### Which biaxial strain in the (0001) plane brings the volume per atom of W4MoN5 (P-6m2) to its target value

For W4MoN5 (P-6m2) we set out to find the biaxial strain in the (0001) plane at which its volume per atom reaches 10.26 Å³, within 0.03 Å³, by calculation with SevenNet-0 in SevenNet 0.13.0. The calculations could only be carried out at -2, -1, 0, +1 and +2 %, so the answer has to be read from these settings.

The first run, at +2 %, gave 10.66 Å³. The value obtained so far was too high, and since stretching a crystal usually gives it more volume, the search moved to 0 %, which gave 10.39 Å³. Drawing a straight line through the two most recent results puts the target near −1.0 %. We therefore chose −1 %, which is as close as the settings allow, and found 10.25 Å³. Since this is within the tolerance, the search was complete.

All of the runs described above appear in the next table, listed in the sequence in which they were made.

| strain (%) | volume per atom (Å³) |
|---|---|
| 2 | 10.66 |
| 0 | 10.39 |
| −1 | 10.25 |